Target: a mean nearest-neighbour distance of 1.91 Å for TaSbO5 (I4mm), give or take 0.01 Å. The setting to find is the pressure. Calculations are done with MACE-MPA-0 in MACE. The available settings are 0, 5, 10 and 20 GPa. There are no runs at any other setting.

Starting point: 10 GPa, which gives 1.87 Å. Current value: too low. The physics says that pressure usually brings the atoms closer together, so the next setting is 5 GPa, and it yields 1.89 Å. On a straight line through the last two results, the target sits at about 0.0 GPa. At 0 GPa, the nearest setting, we get 1.91 Å. That is close enough to 1.91 Å, within the tolerance, so the search ends after three runs.